**Search over pressure for a given band gap in Sc2AlIn3N6 (P1)**

This section looks for the pressure at which the band gap of Sc2AlIn3N6 (P1) is 1.82 eV, within 0.01 eV. All runs use LDA in GPAW 26.7.0. Before these calculations, all structures were relaxed with PBE. The accessible settings are limited to 0, 2.5, 5 and 7.5 GPa, and no intermediate values can be run.

Starting at 5 GPa, the result is 1.76 eV.

The result lies below the target, but one run cannot tell which way to move. At 0 GPa, the second run gives 1.65 eV.

Drawing a straight line through the last two results points to about 7.7 GPa. At 7.5 GPa, the nearest setting available, the result is 1.82 eV.

The search is complete, since this value is within the tolerance.

For reference, the complete set of runs is collected here in the order they were made.

| pressure (GPa) | band gap (eV) |
|---|---|
| 5 | 1.76 |
| 0 | 1.65 |
| 7.5 | 1.82 |